Finding the pressure that gives Ba2HfTiO6 (Fm-3m) the wanted band gap

The task is to find out at which pressure the band gap of Ba2HfTiO6 (Fm-3m) equals 2.288 eV, within 0.009 eV, using calculations with PBE in CP2K. Only the settings 0, 3, 6 and 12 GPa can be used for the runs, so we have to pick from this list.

For a start, we try 3 GPa, which gives 2.334 eV. We are above the target, and one run is not enough to know the direction. So the next run is at 12 GPa, and it gives 2.458 eV. If we draw a straight line through the last two results, it hits the target at about -0.3 GPa. We run the nearest available setting, 0 GPa, and get 2.285 eV. This result is within the tolerance, and we are done after three runs.